Search among crystals of space group Fmm2 for a given formation energy

Target for this search: a formation energy of -0.3866 eV/atom, within 0.0600 eV/atom, among 11 crystals of space group Fmm2. The candidates are calculated one by one with LDA in VASP 6.6.1. The following table gives the known mean atomic mass of each candidate.

| candidate | mean atomic mass (u) |
|---|---|
| NbWMo | 124.23 |
| Fe2CoNiB2 | 41.82 |
| MnCo2Ni2W3 | 105.21 |
| Fe2SiO4 | 29.11 |
| Li6Zn2Pt6GeSn | 95.89 |
| TaWMo | 153.58 |
| Li6Zn2Ir6GeSn | 94.82 |
| Li6Zn2Pd6GeSn | 62.64 |
| In4TeSe2S | 97.11 |
| BN | 12.41 |
| Li6Zn2Ni6GeSn | 44.74 |

Previous results for crystals of space group Fmm2 point to a common tendency, namely that a higher mean atomic mass mostly accompanies a higher formation energy. This informs the choice. Starting with Li6Zn2Pt6GeSn, the result was -0.4909 eV/atom. The value lies below the target. The next calculation was for MnCo2Ni2W3, which has a higher mean atomic mass (105.21 u), and the result was -0.0213 eV/atom. A linear estimate from the last two results placed the target at a mean atomic mass of about 97.96 u. The nearest candidate left was In4TeSe2S (97.11 u), which gave -0.3706 eV/atom. The result matches the target of -0.3866 eV/atom, so this is the crystal that was looked for. The search took three runs.